The question addressed here is at which biaxial strain in the (0001) plane the density of MnSiSb2 (P3m1) reaches 5.14 g/cm³, within 0.02 g/cm³, and calculations with VASP at the LDA level are used to answer it. Because runs can be performed only at -1.5, 0, +1.5 and +3 %, the discussion that follows is confined to these settings.

The opening run is made at 0 % and returns 5.35 g/cm³. The result so far was too high, and since stretching a crystal usually lowers its density, the next run used +1.5 %, which gave 5.25 g/cm³.

A straight line through the last two runs reaches the target at about +3.2 %, and the nearest available setting, +3 %, gives 5.15 g/cm³. This lies within the tolerance, and the search ended there.